Among 13 crystals that contain lanthanum, one is sought whose Debye temperature equals 177.78 K within 10.00 K. Each candidate is calculated in turn with PET-OMat-S in UPET. The following table summarizes the mean nearest-neighbour distance of the candidates, as obtained in earlier calculations.

| candidate | structure | mean nearest-neighbour distance (Å) |
|---|---|---|
| CaLaSn5Pb | Pmm2 | 3.3570 |
| La4Al3FeO12 | Im-3m | 2.0589 |
| La2In8Co | P4/mmm | 3.0796 |
| LaRu3Sn2 | P6/mmm | 2.7968 |
| LaFe3Sn2 | P6/mmm | 2.7603 |
| LaNi3Sn2 | P6/mmm | 2.7052 |
| LaLuAl2O6 | P-3m1 | 1.9513 |
| LaYCo6Sn4 | P6/mmm | 2.6623 |
| La2AuPt | Amm2 | 3.0779 |
| LiLaSb2O7 | I-4m2 | 2.0575 |
| LaNbC2 | R-3m | 2.3794 |
| LaBi | rock salt | 3.3312 |
| La2Ni4SiGe3 | Amm2 | 2.5162 |

Among crystals that contain lanthanum, a larger mean nearest-neighbour distance has mostly gone with a lower Debye temperature in earlier results, and the search makes use of this. The first calculation is made for La4Al3FeO12 and yields 622.34 K. The result lies above the target, so the search turns to CaLaSn5Pb, whose mean nearest-neighbour distance of 3.3570 Å is larger. Its calculated value is 178.78 K. This is close enough to the target of 177.78 K, and the search among the crystals ends here.